Biaxial strain in the (0001) plane as a control on the strain normal to the plane of TaMoSe3S (P3m1)

Our target is a strain normal to the plane of -0.285 % for TaMoSe3S (P3m1), within 0.030 %. We vary the biaxial strain in the (0001) plane and calculate each setting with PBE+D3(BJ) in GPAW 26.7.0. We treat the settings as a discrete list: -1, -0.5, +0.5 and +1 %. A run at any value outside this list is not possible.

We start with -1 % and obtain 0.281 %. The value so far is too high. Since a crystal that is stretched in a plane usually gets thinner across it, we move to -0.5 %, which gives 0.169 %. We fit a straight line to the last two runs and read off about +1.53 %. The run at +1 %, nearest to that, gives -0.301 %. The result matches -0.285 % within the tolerance, which ends the search.